This section determines the pressure at which Ba2ZrTiO6 (P4/mmm) has a volume per atom of 13.704 Å³, within 0.030 Å³, using PET-OMat-S in UPET. Only the following settings are available for the runs: 0, 2, 4, 6 and 8 GPa.

The search begins at 0 GPa, which gives 14.195 Å³. So far the value is too high. Since pressure lowers the volume per atom, the next setting lies on the side that corrects this, and 2 GPa gives 14.015 Å³. A straight line through the last two runs reaches the target at about 5.5 GPa. The nearest available setting is 6 GPa, which gives 13.690 Å³. The target of 13.704 Å³ is met within the tolerance, and no further runs are needed.